The electron affinity is to be 4.58 eV, within 0.06 eV, for one of 11 films with (010) faces. Candidates are calculated singly with PBE, using SIESTA 5.4.2. All structures were first relaxed using PBEsol. The following table lists the band gap for each candidate, taken from earlier calculations.

| candidate | crystal structure | film | band gap (eV) |
|---|---|---|---|
| AlGa4SbAs4(010) | Cm | 6.1 Å | 0.17 |
| PtI2(010) | P2_1/c | 8.5 Å | 0.59 |
| Ga2Se3(010) | Cc | 17.5 Å | 1.36 |
| Zn2SeS(010) | Cm | 7.8 Å | 2.64 |
| NbVO5(010) | Cm | 5.5 Å | 1.71 |
| LaTaO4(010) | Cmc2_1 | 22.0 Å | 3.24 |
| LuTaO4(010) | P2/c | 16.2 Å | 4.06 |
| Ta2O5(010) | Pmmn | 19.5 Å | 0.85 |
| Ga3In2SbAs4(010) | Cm | 8.4 Å | 1.07 |
| CuAsS(010) | Pnma | 5.6 Å | 0.96 |
| YTlBr4(010) | Cmmm | 10.5 Å | 3.05 |

We are guided by earlier results for films with (010) faces: where the band gap is larger, the electron affinity is mostly smaller.

First, PtI2(010): 4.88 eV.

Too high, so Ga3In2SbAs4(010) is tried next, with its larger band gap of 1.07 eV. Result: 3.73 eV.

From the last two results, a straight line places the target at about 0.72 eV in band gap. We take Ta2O5(010) (0.85 eV) and obtain 4.56 eV.

The result agrees with the target of 4.58 eV within the tolerance, so this is the crystal sought.